The question is this. At which pressure does the density of Au3Ge (Fm-3m) reach 16.695 g/cm³, within 0.080 g/cm³? Calculations with PET-OMat-S in UPET 0.3.1 will answer it. Runs are possible at 0, 5, 10 and 15 GPa, and at no other setting.

At 5 GPa, the starting point, the value is 15.762 g/cm³. So far the result is too low. It is known that pressure raises the density. The search therefore moves to 15 GPa. The value there is 16.733 g/cm³. This lies within the tolerance of the target, so the search ends. If we interpolate between the runs, exactly 16.695 g/cm³ corresponds to about 14.61 GPa.